### Matching a required effective electron mass within a set of crystals of space group P-3m1

The task is to pick out, from 13 crystals of space group P-3m1, a crystal whose effective electron mass is 0.08 mₑ within 0.02 mₑ. Candidates are run one after another with r2SCAN in VASP 6.6.1. Previously calculated minimum direct gap per candidate:

\begin{tabular}{lr}
\hline
candidate & minimum direct gap (eV) \\
\hline
SrZn2N2 & 0.937 \\
BaSrCd4As4 & 0.654 \\
ScGa2InO6 & 2.919 \\
Cs2PtC2 & 1.398 \\
GaCu2BiO4 & 1.571 \\
BaHfN2O8 & 3.726 \\
Li6NCl3 & 2.830 \\
Hf2CN4 & 3.084 \\
YGa5N6 & 1.300 \\
As2O3 & 1.795 \\
KAgF2 & 2.375 \\
Sc2AlN3 & 2.280 \\
CaZn2P2 & 1.436 \\
\hline
\end{tabular}

Earlier results for crystals of space group P-3m1 show that those with a larger minimum direct gap mostly have a larger effective electron mass. Used this to choose the next candidate.

1. First candidate: KAgF2, effective electron mass 0.58 mₑ.
2. Too high, so next a crystal with a smaller minimum direct gap: BaSrCd4As4 (minimum direct gap 0.654 eV), which gives 0.08 mₑ.

This crystal meets the target of 0.08 mₑ. Search ended after two runs.